The question is at which biaxial strain in the (001) plane the mean nearest-neighbour distance of Ge5Sn (P2/m) reaches 2.5072 Å, within 0.0020 Å, and PBEsol calculations in GPAW 26.7.0 are used to find it. We can run the calculation at -1.2, 0, +1.2 and +2.4 % and at no other setting.

At -1.2 %, the first result is 2.4798 Å. Because stretching a crystal usually moves its atoms apart, a result that is too low points toward +1.2 %. Running that setting gives 2.5062 Å. This is close enough to the target of 2.5072 Å, and the search ends after two runs.